## Setting the biaxial strain in the (0001) plane so that Ga4SbAs2P (R3m) has the required volume per atom

The volume per atom of Ga4SbAs2P (R3m) is to be brought to 24.05 Å³, within 0.05 Å³, by choosing the biaxial strain in the (0001) plane. Each run is a PET-OMAD-S calculation in UPET. Restrict the search to 0, +1, +2 and +3 %, since these are the only settings at which runs can be carried out.

We start at +1 % and obtain 23.73 Å³. At present the value is too low. It is known that stretching a crystal usually gives it more volume, so the search moves to +2 %. This gives 24.08 Å³. This falls within the tolerance, which ends the search.